Finding the strain along [001] under uniaxial stress that gives ZnPd (P4/mmm) the wanted uniaxial stress

At which strain along [001] under uniaxial stress does the uniaxial stress of ZnPd (P4/mmm) reach 1.473 GPa, within 0.100 GPa? We answer this with PBE calculations in SIESTA 5.4.2. We pick the answer from -1.6, -0.8, +0.8 and +1.6 %, because those are the only settings we can run.

We begin with -0.8 %, which gives -0.050 GPa.

The current value is too low. Physics tells us that more stretching needs more tensile stress. On that basis we pick +1.6 % next and get 1.515 GPa.

This meets the target of 1.473 GPa within the tolerance, which ends the search after two runs.

To hit 1.473 GPa exactly, interpolation between the runs points to about +1.536 %.